### How to screen crystals of space group P3m1 for a target elastic constant C13

Here we look for a crystal with an elastic constant C13 of 219.70 GPa, within 6.00 GPa, among 8 crystals of space group P3m1. One candidate at a time is calculated with PET-OMAD-S using UPET. Before we start, let's look at the formation energy of each candidate, as found in earlier calculations.

| candidate | formation energy (eV/atom) |
|---|---|
| Ta2Nb2CN | -0.78 |
| AlGaBiAs | -0.09 |
| HfTiNbN3 | -1.69 |
| ZrTiNbN3 | -1.69 |
| ScGa2In3N6 | -0.44 |
| Ag9Pd5 | 0.00 |
| Y3Sc2InAs6 | -1.22 |
| GaB2SbN2 | 0.06 |

Among crystals of space group P3m1, those with a higher formation energy have mostly shown a lower elastic constant C13 in earlier results. That rule guides the choice here.

1. To start, we calculate ScGa2In3N6 and obtain 93.78 GPa.
2. That falls short, so the next candidate is ZrTiNbN3, with a lower formation energy of -1.69 eV/atom. Its result is 216.28 GPa.

Here we have found the crystal we wanted, after two runs.